Which of 11 crystals that contain indium has a minimum direct gap of 4.363 eV, to within 0.100 eV? To find out, the minimum direct gap is calculated for one candidate at a time with PBE0@PBE in GPAW 26.7.0. Each structure had first been relaxed with r2SCAN, a separate method from that used for the calculations themselves.

The table below gives the mean atomic mass, already known, for each of the candidates.

| candidate | mean atomic mass (u) |
|---|---|
| KInS2 (R-3m) | 54.51 |
| ZnAlInO4 (Imma) | 38.74 |
| AlIn2P3 (Imm2) | 58.26 |
| Al2InP3 (P3m1) | 43.62 |
| AlIn4As4P (Cm) | 81.69 |
| InAgW2O8 (P2/c) | 59.86 |
| KLi2InF6 (Fm-3m) | 28.18 |
| AlGa2InAs4 (Pm) | 72.62 |
| In2O3 (P3_121) | 55.53 |
| In6WO12 (R-3) | 56.04 |
| NaInSe2 (R-3m) | 73.94 |

The choice is guided by what earlier results show for crystals that contain indium: those with a higher mean atomic mass mostly have a smaller minimum direct gap.

The first candidate is KLi2InF6, with a minimum direct gap of 7.466 eV. That is too high, so the next candidate should have a higher mean atomic mass: In6WO12, with 56.04 u. It gives 4.397 eV. This is the crystal being sought, so the search ends here.